**Searching among crystals of four elements for a given minimum direct gap**

One at a time, candidates from 11 crystals of four elements are calculated with G0W0@PBE in VASP, until one shows a minimum direct gap of 2.471 eV within 0.080 eV. The crystal structures had been relaxed with PBE+D3(BJ) before these calculations.

For each candidate, the mean atomic mass is already known:

| candidate | mean atomic mass (u) |
|---|---|
| GaInSeS (P-6m2) | 73.89 |
| BiSbS2I2 (Pmn2_1) | 108.11 |
| ScNbP2Br2 (Pm) | 59.94 |
| WMoSe3S (P3m1) | 91.46 |
| PtSnSe2S2 (Pm) | 89.31 |
| NaAsNF (R3m) | 32.73 |
| ScBiTe2Se (R3m) | 117.62 |
| W3MoTe2Se6 (P3m1) | 114.71 |
| LiAuICl (Pmm2) | 91.56 |
| Al2BAsN4 (Cm) | 24.47 |
| LiLaH2F2 (R3m) | 30.98 |

Among crystals of four elements, a higher mean atomic mass has mostly gone with a smaller minimum direct gap in earlier results, and the search uses this as a guide.

First, LiLaH2F2 is calculated. Its minimum direct gap is 4.575 eV. The result is above the target. The next candidate, LiAuICl, has a higher mean atomic mass of 91.56 u and gives 2.425 eV. Since the value is within the tolerance, this crystal is the answer, and no further crystals need to be checked.